This report covers a search for the pressure that gives SnPb4Se2S3 (I4/mmm) a mean nearest-neighbour distance of 2.9168 Å within 0.0030 Å, based on PET-OMAD-S calculations in UPET 0.3.1. Only 0, 1, 2 and 4 GPa are available as settings for the runs.

The first run, at 4 GPa, gives 2.8777 Å. The result so far is too low, and pressure usually brings the atoms closer together. On that basis the search continues with 2 GPa, which returns 2.9036 Å.

A straight line through the last two runs reaches the target at about 1.0 GPa. The nearest available setting, 1 GPa, gives 2.9173 Å. The search ends here, since the result is close enough to the target. Total: three runs.